## Tuning the band gap of SnO2 (rutile) by thickness of a film with (100) faces

For SnO2 (rutile), we look for the thickness of a film with (100) faces that brings the band gap to 1.82 eV, allowing a tolerance of 0.02 eV. Each run is a calculation with PBE in GPAW. It is worth stating the constraint explicitly: the only settings available for runs are 4.8, 7.2, 9.7 and 12.1 Å.

The first run, at 7.2 Å, gives 1.60 eV. That is too low, and from one run we cannot tell which way to go. So we try 4.8 Å as well, which gives 1.81 eV. This result is within the tolerance, so the search is finished.